## Target minimum direct gap among crystals with the zinc-blende structure

We search 10 crystals with the zinc-blende structure for a minimum direct gap of 3.564 eV within 0.200 eV. The minimum direct gap of each candidate is calculated separately with LAK in VASP 6.6.1. All crystal structures had previously been relaxed using r2SCAN. The mean atomic mass of each candidate is already known and is listed below.

| candidate | mean atomic mass (u) |
|---|---|
| MgO | 20.15 |
| GaP | 50.35 |
| InAs | 94.87 |
| AlN | 20.49 |
| ZnTe | 96.49 |
| SiC | 20.05 |
| BAs | 42.87 |
| GaAs | 72.32 |
| ZnS | 48.72 |
| InSb | 118.29 |

Earlier results are available for crystals with the zinc-blende structure. They show that the minimum direct gap mostly falls as the mean atomic mass rises, so a higher mean atomic mass points to a smaller minimum direct gap. This guides the selection. The first calculation, for ZnS, gives 3.215 eV. Too low a result calls for a lower mean atomic mass. The candidate BAs, at 42.87 u, gives 3.631 eV. This crystal is the one that was sought. Its value matches the target of 3.564 eV within the tolerance.